The goal is a transverse strain of -0.370 % for Ti2CoCu (P4/mmm), within 0.080 %. We vary the strain along [100] under uniaxial stress and calculate each setting with PBEsol in the unnamed code. The workflow accepts only -2, -1, +1 and +2 % as settings, so the answer has to come from this list.

We start at -2 % and get 0.768 %.

With the value too high, we turn to +1 %, because a crystal that is stretched in one direction usually shrinks across it. This run gives -0.381 %. With -0.381 % at +1 %, the search ends after two runs.